**Picking out a crystal of wanted formation energy from crystals of 5 elements**

Which of 12 crystals of 5 elements has a formation energy of -0.83 eV/atom, within 0.10 eV/atom? We calculate the formation energy one candidate at a time with PBE in GPAW.

The table below lists the mean nearest-neighbour distance for each candidate, as known from earlier calculations.

| candidate | mean nearest-neighbour distance (Å) |
|---|---|
| Zn4Hg4Te3SeS4 (P3m1) | 2.479 |
| BaSrHfNbO6 (F-43m) | 2.220 |
| BiSbAsPO10 (P1) | 1.738 |
| Ba3ZrHfSnO9 (Amm2) | 2.267 |
| Cs2GaTlBr3F3 (R3m) | 2.672 |
| K4Na4Si3GeAs8 (C2) | 2.749 |
| SrLaTlWO6 (F-43m) | 2.207 |
| SrCaTiNbO6 (F-43m) | 2.148 |
| SnPb4Te2SeS2 (Imm2) | 3.000 |
| Zn3Hg3Te2Se3S (P31m) | 2.556 |
| RbK2Cr2AgO8 (P-3m1) | 1.956 |
| Ge3PbTe2SeS (Pmm2) | 2.781 |

For crystals of 5 elements, earlier results mostly pair a larger mean nearest-neighbour distance with a higher formation energy. Candidates are picked with this in mind. We start with K4Na4Si3GeAs8, which gives -0.37 eV/atom. Above target, so we choose a smaller mean nearest-neighbour distance. Zn3Hg3Te2Se3S (2.556 Å) gives -0.38 eV/atom. Too high. Moving to a smaller mean nearest-neighbour distance, we try Ba3ZrHfSnO9 (2.267 Å) and get -2.93 eV/atom. A linear estimate based on the last two results gives a mean nearest-neighbour distance of about 2.505 Å. Of the remaining crystals, Zn4Hg4Te3SeS4 is closest at 2.479 Å, and its result is -0.39 eV/atom. Of all the crystals tried in four runs, Zn4Hg4Te3SeS4 came closest, at -0.39 eV/atom. The results and the rule guiding the search point to a mean nearest-neighbour distance between 2.267 Å and 2.479 Å for the wanted crystal, yet no untried candidate lies in that window, so the search stops without a match.